**Screening crystals that contain arsenic by maximum zone-centre phonon frequency without LO shift**

Target: a maximum zone-centre phonon frequency without LO shift of 410.4 cm⁻¹, give or take 10.0 cm⁻¹. Candidates: 11 crystals that contain arsenic. Method: PET-OMAD-S in UPET, one crystal per run.

Here is the mean nearest-neighbour distance of each candidate, known from earlier calculations:

<table>
<tr><th>candidate</th><th>mean nearest-neighbour distance (Å)</th></tr>
<tr><td>NbSiAs (P4/nmm)</td><td>2.60</td></tr>
<tr><td>Ga2InAs3 (Imm2)</td><td>2.48</td></tr>
<tr><td>Al3In2As2P3 (R3m)</td><td>2.41</td></tr>
<tr><td>In7SbAs5P (R3m)</td><td>2.63</td></tr>
<tr><td>Ca2TiGeAs4 (I-4)</td><td>2.56</td></tr>
<tr><td>Ga3In2As4P (R3m)</td><td>2.46</td></tr>
<tr><td>Ga3In2AuAs6 (P3m1)</td><td>2.49</td></tr>
<tr><td>Cd2AsH (P4/mmm)</td><td>2.36</td></tr>
<tr><td>GaAlAs2 (P3m1)</td><td>2.45</td></tr>
<tr><td>GaIn3As3N (Pm)</td><td>2.32</td></tr>
<tr><td>Ga3In2AsN6 (P3m1)</td><td>1.99</td></tr>
</table>

For crystals that contain arsenic, earlier results point one way: a larger mean nearest-neighbour distance mostly comes with a lower maximum zone-centre phonon frequency without LO shift. The choice of candidate follows this.

1. Cd2AsH first. Its maximum zone-centre phonon frequency without LO shift is 590.8 cm⁻¹.
2. Too high. So next a crystal with a larger mean nearest-neighbour distance: NbSiAs, whose mean nearest-neighbour distance is 2.60 Å. It gives 409.5 cm⁻¹.

This is the crystal that was sought, with a value matching 410.4 cm⁻¹.